# GaInSe2 (R3m): adjusting strain along [1-100] under uniaxial stress to obtain a required minimum direct gap

For GaInSe2 (R3m), the question is which strain along [1-100] under uniaxial stress yields a minimum direct gap of 0.68 eV, within 0.02 eV. The answer is sought through r2SCAN+D3(BJ) calculations performed with VASP 6.6.1. The admissible settings are limited to 0, +1.5, +3 and +4.5 %.

The search begins at 0 %, which gives 0.88 eV. An extreme setting was used for the first run, and the resulting value exceeded the target. The remaining settings all lie on one side of it. Of these, +3 % came next and gave 0.63 eV. Between 0 % and +3 % the target must be crossed, and +1.5 % is therefore taken next. It returns 0.75 eV. Between +1.5 % and +3 %, two neighbouring settings, the result passes through the target of 0.68 eV. Neither setting, however, gives a value within the tolerance, so the search finds no match. The nearest value is 0.63 eV, obtained with +3 %. Interpolating linearly gives an estimate of about +2.4 % for the target.